## Tuning the maximum zone-centre vibration frequency of GeSe (single layer) by adjusting the share of Se replaced by S

Which share of Se replaced by S gives GeSe (single layer) a maximum zone-centre vibration frequency of 236.55 cm⁻¹, within 5.00 cm⁻¹? To find out, we ran PBE calculations in GPAW 26.7.0 at several settings. We were able to run the calculations at 0, 25, 50, 75 and 100 %, and at no other settings.

At 25 %, the starting point, the result is 292.41 cm⁻¹. That result is too high. To see which direction lowers it, a second run is made at 0 %, giving 235.35 cm⁻¹. This is within the tolerance of the target, so the search ends here.